The aim is to find the share of Zn replaced by Mg at which ZnTe (zinc blende) has a lattice parameter a of 6.2530 Å, to within 0.0200 Å. Calculations were performed with PBE using VASP 6.6.1. Results exist for the settings 0, 25, 50, 75 and 100 % only. Intermediate settings were not computed.

Starting at 0 %, the value obtained is 6.1796 Å. A value that is too low at the outermost setting leaves only one direction open. This was the outcome of the first run, and the search continued with 50 %, which gave 6.3475 Å. A straight line through the last two runs reaches the target at about 22 %. The nearest available setting is 25 %, which gives 6.2649 Å. As the result falls within the tolerance, the search is complete.